We look for the strain along [001] under uniaxial stress at which ZrHfTi2O8 (Pmm2) has a minimum direct gap of 3.824 eV. A deviation of up to 0.007 eV is accepted. The calculations use HSE06+D3(BJ)-ATM in the unnamed plane-wave code. The crystal structures had been relaxed beforehand with a different method, PBEsol. Calculations are available only at 0, +1.2, +2.4 and +3.6 %.

We begin with a run at +3.6 %. This gives 3.840 eV. With the starting setting at the edge of what is available and its result above the target, the search can only proceed in one direction. It moves to +1.2 %, where the calculation returns 3.772 eV. The results at +1.2 % and +3.6 % bracket the target. So +2.4 %, between these two, is tried next. It gives 3.804 eV. Settings +2.4 % and +3.6 % sit next to each other in the range. Their results bracket the target of 3.824 eV. Yet both are outside the tolerance. We report +3.6 % as the closest, with 3.840 eV. A linear estimate between them gives about +3.1 %.